### Finding the biaxial strain in the (001) plane that gives SiSn7 (Cm) its target mean nearest-neighbour distance

The question for SiSn7 (Cm) is at which biaxial strain in the (001) plane its mean nearest-neighbour distance reaches 2.7274 Å, within 0.0020 Å. We answer it with PBEsol calculations in SIESTA. For this study, runs are limited to -1.5, -0.75, 0, +0.75 and +1.5 %, with nothing in between.

Starting point: 0 %, which gives 2.7314 Å.

So far the result is too high. We know that stretching a crystal usually moves its atoms apart, so that points to −0.75 % as the next setting. It gives 2.7236 Å.

The search ends without a match. −0.75 % and 0 % are neighbouring settings whose results bracket 2.7274 Å, yet both miss the tolerance. Best available: −0.75 %, with 2.7236 Å. Interpolating linearly between them gives about −0.38 %.